The question here is which strain along [0001] under uniaxial stress gives CoCuAg2 (R3m) a volume per atom of 14.415 Å³, to within 0.008 Å³. Calculations with EAM, run in LAMMPS, are used to answer it. Within this protocol, a run can be made at each of -3, -2, -1 and 0 %, and at no setting outside this list.

The first run, at 0 %, gives 14.572 Å³. Because stretching a crystal usually gives it more volume, a result that is too high tells us which side to search next. The protocol takes -1 % and obtains 14.517 Å³. A straight line through the last two runs reaches the target at about -2.9 %. The nearest available setting is -3 %, which gives 14.418 Å³. With this the target of 14.415 Å³ is met within the tolerance, and the search is complete.